Search among crystals of space group P-6m2 that contain bromine by density of states near the Fermi level

Which of 9 crystals of space group P-6m2 that contain bromine has a density of states near the Fermi level of 0.76 states/eV per atom, within 0.03 states/eV per atom? The density of states near the Fermi level is calculated for one candidate at a time with rev-vdW-DF2 in Quantum ESPRESSO 7.5. The table below lists the volume per atom of each candidate, taken from earlier calculations.

```
candidate	volume per atom (Å³)
WSbBr	22.25
Ga2BiBr	30.94
WMoP2Br2	18.66
WBiBr	23.41
Ga2SbBr	29.97
WAsBr	19.92
WPBr	18.41
Tl2SbBr	42.67
RuWP2Br2	19.24
```

Since earlier results for crystals of space group P-6m2 that contain bromine show a lower density of states near the Fermi level mostly where the volume per atom is larger, the candidates are chosen with this in mind.

A first calculation, for Ga2SbBr, yields a density of states near the Fermi level of 0.22 states/eV per atom. Too low. Moving to a smaller volume per atom, the next choice is WPBr (18.41 Å³), which yields 0.89 states/eV per atom. The last two results, joined by a straight line, point to a volume per atom of about 20.65 Å³. Taking WAsBr (19.92 Å³), the closest remaining, gives 0.76 states/eV per atom. This is the crystal that was looked for, and the search ends here.